KTaO3 (cubic perovskite): finding the biaxial strain in the (001) plane that gives the wanted in-plane stress

I looked for the biaxial strain in the (001) plane that gives KTaO3 (cubic perovskite) an in-plane stress of −4.521 GPa, allowing 0.800 GPa either way. The calculations use PBEsol in VASP. The available runs cover -1.6, -0.8, +0.8 and +1.6 % and nothing in between.

The run at −1.6 % comes out at −8.906 GPa. With the value too low, I used what is known from physics: more stretching needs more tensile stress. That pointed me to −0.8 %, and the run gave −4.245 GPa. This result meets the target within the tolerance, and two runs were enough. An interpolation between the runs puts exactly −4.521 GPa at about −0.847 %.